Search among crystals that contain nitrogen for a crystal with the wanted band gap

We are looking for a crystal with a band gap of 0.78 eV, give or take 0.10 eV, among 14 crystals that contain nitrogen. Each candidate is calculated in turn with rSCAN, using GPAW 26.7.0. The crystal structures had been relaxed beforehand with r2SCAN. Each candidate's mean atomic mass is already on hand and is given in the table below.

| candidate | structure | mean atomic mass (u) |
|---|---|---|
| ScInN2 | P4/nmm | 46.9 |
| ZrNbCN | P4/mmm | 52.5 |
| LaN | rock salt | 76.5 |
| Sc3AlInN5 | Cm | 34.7 |
| ScGa2In3N6 | C2/m | 51.1 |
| GaN | rock salt | 41.9 |
| Al4PN3 | Pm | 22.6 |
| ScGaN2 | P4/nmm | 35.7 |
| Li2SnN2 | P-3m1 | 32.1 |
| Al3In3As2N4 | P3m1 | 52.6 |
| B4PN3 | Pm | 14.5 |
| ScAl2Ga3N6 | Cm | 32.7 |
| TaMoN | I-4m2 | 97.0 |
| Ti2InN | P6_3/mmc | 56.1 |

For crystals that contain nitrogen, earlier data show a smaller band gap mostly accompanying a higher mean atomic mass. That trend informs which candidate comes next. The first candidate is LaN, and its band gap comes out as 0.19 eV. Since that is too low, Ti2InN is run next for its lower mean atomic mass (56.1 u). It gives 0.00 eV. With Ti2InN the value moved away from the target rather than towards it, which shows that mean atomic mass is not the whole story. The search continues. Since that is too low, GaN is run next for its lower mean atomic mass (41.9 u). It gives 1.05 eV. The last two results, joined by a straight line, point to a mean atomic mass of about 45.6 u. Running ScInN2 (46.9 u), the nearest remaining, gives 0.87 eV. ScInN2 meets the target with 0.87 eV, after four runs in all.